The aim is to find, among 12 crystals that contain nickel, a crystal whose formation energy is -0.268 eV/atom within 0.020 eV/atom. Each candidate is calculated in turn with r2SCAN+rVV10 in the unnamed code. For each candidate, the mean nearest-neighbour distance has been calculated before. These values are summarised in the table that follows.

| candidate | structure | mean nearest-neighbour distance (Å) |
|---|---|---|
| Ni3IrSi4 | R3 | 2.357 |
| NiRuGe2 | P2_1 | 2.413 |
| Al6CoNi3Ru2 | Cmmm | 2.476 |
| Ga4Ni3 | C2/m | 2.397 |
| ZnNiCu2 | P4/mmm | 2.497 |
| SrNiO3 | P6_3mc | 2.020 |
| TiNi4Ge3 | Im-3m | 2.524 |
| Ni4W | I4/m | 2.500 |
| Ni3IrSi4 | Pm | 2.299 |
| TiNi6Si4 | P-6m2 | 2.275 |
| TiNi5 | F-43m | 2.412 |
| Ni8W | I4/mmm | 2.470 |

The choice of candidates is guided by earlier results for crystals that contain nickel. In these, the formation energy is mostly higher when the mean nearest-neighbour distance is larger.

For Ni3IrSi4 (R3), the first candidate, the formation energy is -0.451 eV/atom. Since the value is too low, TiNi5 is taken next for its larger mean nearest-neighbour distance of 2.412 Å. The result is -0.199 eV/atom. The last two results, joined by a straight line, point to a mean nearest-neighbour distance of about 2.397 Å. Ga4Ni3 is nearest among those left (2.397 Å) and gives -0.265 eV/atom. The result agrees with the target of -0.268 eV/atom within the tolerance. This crystal is the one looked for.